## Which number of layers gives HgI2 (P4_2/nmc) the wanted ionisation energy

We searched for the number of layers that gave HgI2 (P4_2/nmc) an ionisation energy of 5.966 eV, within 0.008 eV. The calculations used PBE+D3(BJ) in CP2K. We could run the calculations at 1, 2, 3 and 5 layers and at no other settings.

At 3 layers, the first run gave 5.988 eV.

This was too high. With one run only, the direction was unknown. A run at 5 layers gave 5.964 eV.

This lay within the tolerance of the target, so we stopped.